# Mn2SbAsO6 (R3m): setting the mean nearest-neighbour distance by biaxial strain in the (0001) plane

Using VASP 6.6.1 with PBE, we look for the biaxial strain in the (0001) plane at which the mean nearest-neighbour distance of Mn2SbAsO6 (R3m) comes to 1.9167 Å, to within 0.0020 Å. At settings other than -3, -1.5, 0, +1.5 and +3 %, no runs can be done.

Starting at 0 % yields 1.9258 Å. It is known that stretching a crystal usually moves its atoms apart. With the current value too high, that points to -3 %, and the run there gives 1.9092 Å. A straight line through the last two runs reaches the target at about -1.6 %. The nearest available setting, -1.5 %, gives 1.9171 Å. The target of 1.9167 Å is met within the tolerance, and the search is complete after three runs.